The question is at which pressure the band gap of SnSiO4 (Cmmm) reaches 2.264 eV, within 0.020 eV. We answer it with PBEsol calculations in Quantum ESPRESSO 7.5. The settings we can actually compute are 0, 2, 4 and 8 GPa, and no others.

We start at 0 GPa and get 2.069 eV.

The first run used a setting at the end of the range. Its result was too low. Only settings on one side remain. The next run uses 4 GPa. It gives 2.267 eV. 2.267 eV at 4 GPa is close enough to 2.264 eV, reached after two runs.